The task is to find a mean nearest-neighbour distance of 2.490 Å, within 0.020 Å, among 10 crystals that contain arsenic. Candidates are calculated one at a time using vdW-DF3-opt2 in Quantum ESPRESSO. The mean atomic masses of the candidates, known in advance, are:

```
candidate         structure  mean atomic mass (u)
In2CuAsTe2            I-4m2                   104
ZnAlAsSe                R3m                    62
Mg2SiGeAs4              I-4                    56
Zn3Al3SbAs2Se3           Cm                    65
KAs4IO6              P6/mmm                    47
BAs             zinc blende                    43
Ga4AsP3               P-43m                    56
CuGeAsTe                R3m                    85
Ga2In4As3P3            P3m1                    76
MgGeAs2               I-42d                    62
```

Candidates are chosen using a trend seen in earlier results for crystals that contain arsenic. Those with a higher mean atomic mass mostly show a larger mean nearest-neighbour distance. The first result, for ZnAlAsSe, is 2.441 Å. This is too low, so the next candidate has a higher mean atomic mass: Ga2In4As3P3, with 76 u. It gives 2.500 Å. This crystal falls within the tolerance and is therefore the match. The search took two runs.